Search for a specified band gap among crystals of four elements

The task is to identify which of 14 crystals of four elements has a band gap of 1.2 eV, within 0.1 eV. The band gap is calculated for one candidate at a time with PBEsol in VASP 6.6.1.

For each candidate, the formation energy is already known from previous calculations and is listed below.

| candidate | formation energy (eV/atom) |
|---|---|
| ZrHf2SiO8 (Pmm2) | -3.124 |
| Mg3ZnCdTe5 (Pm) | -0.635 |
| NaLiTa2O6 (Fm-3m) | -2.674 |
| Zr2HfSnO8 (Pmm2) | -3.087 |
| TiNbW2C4 (Pmm2) | -0.180 |
| Ta2Al12WMo (Pmmm) | -0.255 |
| GaB4As2N3 (R3m) | -0.123 |
| InAu3BiSb (Cmmm) | -0.054 |
| SrEu2P2O8 (R-3m) | -2.962 |
| HfTiTa2O8 (C222) | -3.010 |
| BaGeP2O8 (C2/m) | -2.460 |
| Mg2Zn3CdO6 (P31m) | -1.815 |
| ZnCdGeO4 (Pmc2_1) | -1.469 |
| ScZr5GaTe2 (Amm2) | -0.707 |

Among crystals of four elements, a higher formation energy has in earlier results mostly gone with a smaller band gap. The choice of candidates is guided accordingly.

The search begins with ZnCdGeO4. Its band gap is calculated as 1.0 eV. To raise the result, the next crystal has a lower formation energy: BaGeP2O8, at -2.460 eV/atom. Its calculation gives 4.4 eV. A linear estimate from the last two results places the target near a formation energy of -1.527 eV/atom. The closest remaining candidate is Mg2Zn3CdO6, at -1.815 eV/atom. Its result is 1.2 eV. This is the crystal that was sought, and the search ends.